### Finding a crystal with a target minimum direct gap among crystals that contain indium

The question is which of 12 crystals that contain indium has a minimum direct gap of 1.520 eV, within 0.050 eV. The minimum direct gap is calculated for one candidate at a time with AM05 in Elk. Before these calculations, the structures had been relaxed with a different method, PBEsol. For each candidate, the known mean atomic mass is given in the following table.

```
candidate,structure,mean atomic mass (u)
ScAl2InN4,P3m1,33.7
AlInP2,R3m,50.9
ZnIn2Te4,I-4,115.1
Ga3InP4,P-4m2,56.0
Y3InN4,Cmmm,54.7
ZnIn2S4,I-4,60.5
ScInN2,P3m1,46.9
InAlSb2,P3m1,96.3
AlInAs2,P-4m2,72.9
GaInP2,P-4m2,61.6
In4SbP3,I-42m,84.2
In4AsP3,I-42m,78.4
```

For crystals that contain indium, earlier results show that those with a higher mean atomic mass mostly have a smaller minimum direct gap. That helps decide which candidate to try next.

The first candidate, Y3InN4, gives 0.789 eV.

That is too low, so the next candidate should have a lower mean atomic mass: ScAl2InN4, with 33.7 u. It gives 1.632 eV.

That is too high, so the next candidate should have a higher mean atomic mass: ScInN2, with 46.9 u. It gives 1.524 eV.

This crystal matches the target within tolerance, which ends the search.